We search for the strain along [0001] under uniaxial stress that brings the minimum direct gap of Cd2SeS (P3m1) to 0.72 eV. The tolerance is 0.01 eV. All runs use PBE+D3(BJ) in GPAW. The settings available for runs are 0, +1, +2 and +3 %, and no others.

We start at 0 %. The result is 0.76 eV.

The first run at an extreme setting gave a value that was too high. This leaves settings on one side only. We therefore try +2 %. The result is 0.67 eV.

A linear estimate from the last two runs points to about +0.9 %. We run at +1 %, the closest setting available. The result is 0.72 eV.

This is within the tolerance of the target, 0.72 eV. The search ends here, after three runs.

The table below lists all runs in the order they were made.

\begin{tabular}{lr}
\hline
strain (\%) & minimum direct gap (eV) \\
\hline
0 & 0.76 \\
2 & 0.67 \\
1 & 0.72 \\
\hline
\end{tabular}